# Finding the biaxial strain in the (001) plane that gives Al6CuPt2 (I4/mmm) the wanted mean nearest-neighbour distance

At which biaxial strain in the (001) plane does the mean nearest-neighbour distance of Al6CuPt2 (I4/mmm) come to 2.5325 Å, within 0.0005 Å? Calculations with EAM in LAMMPS answer this. The settings that can be run are -0.75, 0, +0.75 and +1.5 %, and nothing in between.

Starting at 0 %, the result is 2.5340 Å.

So far the result is too high, and it is known that stretching a crystal usually moves its atoms apart. The search therefore continues with −0.75 % and obtains 2.5326 Å. The target of 2.5325 Å is now met within the tolerance, and the search is complete.